We sought the biaxial strain in the (100) plane at which the band gap of Ta2NbVO10 (Pm) reaches 1.43 eV, within 0.01 eV, using PBE calculations in VASP. Runs are available at -1, 0, +1 and +2 % and at no other settings.

The first run, at 0 %, gives 1.39 eV. This is too low, and since a single run does not indicate which direction to take, a second run was performed at +2 %. It gives 1.26 eV. A straight line through the last two runs reaches the target at about −0.6 %. The nearest available setting is −1 %, which gives 1.45 eV. No available setting meets the tolerance. The target, 1.43 eV, lies between the results for the neighbouring settings −1 % and 0 %, of which −1 % comes closer, at 1.45 eV. Interpolating linearly between them places the target at approximately −0.7 %.